The aim is to find the biaxial strain in the (100) plane at which the mean nearest-neighbour distance of Li2PdO2 (Immm) reaches 2.0190 Å, to within 0.0030 Å. This is answered with PBE calculations in the unnamed code. Runs may be carried out at 0, +1, +2 and +3 %, and at no other settings.

A first calculation at 0 % returns 1.9693 Å.

It is known that stretching a crystal usually moves its atoms apart. With the present value too low, the search therefore moves to +1 %, which returns 1.9863 Å.

The last two points, joined by a straight line, meet the target at around +2.9 %. Taking the nearest available setting, +3 %, the result is 2.0210 Å.

That lies within tolerance of the target of 2.0190 Å, and the search stops after three runs.